## Search among crystals that contain strontium for a crystal with a set Debye temperature

Among 10 crystals that contain strontium, a crystal with a Debye temperature of 253.0 K, within 10.0 K, is sought. Candidates are calculated one after the other with HSE06 in the unnamed code. Known values of the mean atomic mass are available for every candidate, as listed here.

| candidate | mean atomic mass (u) |
|---|---|
| BaSrAgSbO6 (I-4) | 55.1 |
| Sr4CaO5 (I4/m) | 47.1 |
| Ba2SrCaLi4Bi4 (C2/m) | 105.5 |
| Sr4MnCuO6 (C2/m) | 47.1 |
| SrNiF6 (R-3m) | 32.5 |
| Sr2ZrPdO6 (Fm-3m) | 46.9 |
| BaSrZrPdO6 (F-43m) | 51.9 |
| BaSr2CaSb2O (I4mm) | 87.5 |
| SrMnWO6 (P312) | 46.9 |
| Sr2MnO3 (Immm) | 46.4 |

The selection is guided by a trend seen in earlier results for crystals that contain strontium: where the mean atomic mass is higher, the Debye temperature is mostly lower.

1. A first calculation was made for SrMnWO6, giving 413.9 K.
2. That is too high, so the next candidate should have a higher mean atomic mass: BaSr2CaSb2O, with a mean atomic mass of 87.5 u. It gives 237.7 K.
3. The value is too low. The search moves to a lower mean atomic mass. For BaSrAgSbO6, with 55.1 u, the result is 318.6 K.

At this stage the search is considered complete, with no crystal found. The results so far, read together with the search rule, point to a mean atomic mass between 55.1 u and 87.5 u. No untried candidate is located in that range. Of all the results, the one for BaSr2CaSb2O came closest, at 237.7 K. The total effort amounted to three runs.